Which pressure brings the lattice parameter a of CsNb2TlO7 (P4/mmm) to 3.8140 Å within 0.0030 Å? PBEsol runs in VASP decide it. The settings are limited to 0, 2, 4 and 8 GPa.

Start at 2 GPa, giving 3.8323 Å.
The value is too high. Since pressure usually shortens the lattice parameters, the next setting is 8 GPa, which gives 3.7864 Å.
The last two points, joined by a straight line, give about 4.4 GPa. Closest available is 4 GPa, giving 3.8159 Å.
This lies within tolerance. No further runs are needed.